## Setting the strain along [001] under uniaxial stress for a given transverse strain of In2BSb3 (Imm2)

Sought is the strain along [001] under uniaxial stress at which In2BSb3 (Imm2) has a transverse strain of -0.751 % (within 0.080 %). Calculations with PBE+D3(BJ) in CP2K 2026.2 are used for this. No settings other than -2.4, -1.2, +1.2 and +2.4 % are accessible for the runs.

A starting run at +1.2 % yields -0.406 %. It is known that a crystal that is stretched in one direction usually shrinks across it. With the current value too high, the search was therefore moved to +2.4 %, which gave -0.797 %. This result is accepted, as it falls within the tolerance of the target. The search required two runs. Interpolation between the runs places exactly -0.751 % at about +2.26 %.